Which of 8 crystals with the rock-salt structure has an elastic constant C44 of 195.28 GPa, within 7.00 GPa? The elastic constant C44 is calculated for one candidate at a time with r2SCAN+rVV10 in the unnamed plane-wave code.

Earlier calculations provide the mean nearest-neighbour distance of every candidate. The table shows them.

```
candidate  mean nearest-neighbour distance (Å)
SnTe                                     3.165
HfN                                      2.257
PbTe                                     3.245
ScN                                      2.245
TiC                                      2.160
ZrC                                      2.352
PbS                                      2.971
TaC                                      2.227
```

The candidates are crystals with the rock-salt structure. In earlier results for such crystals, a larger mean nearest-neighbour distance mostly went with a lower elastic constant C44. This rule guides the search.

First comes ZrC, with an elastic constant C44 of 165.29 GPa.

The result lies below the target. Next is TiC, with a smaller mean nearest-neighbour distance of 2.160 Å. It gives 191.42 GPa.

The target is met by TiC, with 191.42 GPa, after two runs.